NaNbO3 (P4mm): setting the minimum direct gap by changing the shear strain between [001] and [110]

The target is a minimum direct gap of 4.79 eV for NaNbO3 (P4mm), with a tolerance of 0.02 eV. The shear strain between [001] and [110] is varied, and each setting is calculated with RS-DDH in VASP 6.6.1. Before these calculations, the structures had been relaxed with HSE06. Only the values 0, +1.8, +3.6 and +5.4 % can be sampled in the calculations.

A first run at 0 % yields 4.35 eV. Run one used the outermost setting, and the value came out too low. The remaining settings are all on one side. The search moved to +1.8 %. This run gave 4.61 eV. The last two runs, joined by a straight line, point to about +3.0 %. At +3.6 %, the nearest available setting, the result is 4.70 eV. A straight line through the last two runs reaches the target at about +5.4 %. The nearest available setting is +5.4 %, which gives 4.80 eV. The value is within the tolerance. No further runs are needed. The search took four runs.